Tuning the mean nearest-neighbour distance of HfNb2VC4 (R3m) by biaxial strain in the (0001) plane

For HfNb2VC4 (R3m), I need the biaxial strain in the (0001) plane that brings the mean nearest-neighbour distance to 2.196 Å, within 0.001 Å. The runs use rev-vdW-DF2 in CP2K. Runs are possible at -1, -0.5, 0, +0.5 and +1 % only.

I begin with 0 % and get 2.205 Å. So far the result is too high. I know that stretching a crystal usually moves its atoms apart. That points to -1 %, and there I got 2.196 Å. This result is within the tolerance, so no further runs are needed.